# Search over strain along [100] under uniaxial stress for the density of GeSnO4 (Pmn2_1)

At which strain along [100] under uniaxial stress does GeSnO4 (Pmn2_1) have a density of 6.489 g/cm³? Tolerance 0.004 g/cm³. Runs use PBEsol in VASP 6.6.1. The available settings are 0, +1.5, +3 and +4.5 %. Nothing in between can be run.

At 0 % the value is 6.548 g/cm³. So far the value is too high. We know that stretching a crystal usually lowers its density. That points to +1.5 %, which gives 6.519 g/cm³. A line through the last two points hits the target near +3.1 %. Closest option is +3 %. Got 6.489 g/cm³. 6.489 g/cm³ at +3 %. Close enough to 6.489 g/cm³. Search finished after three runs.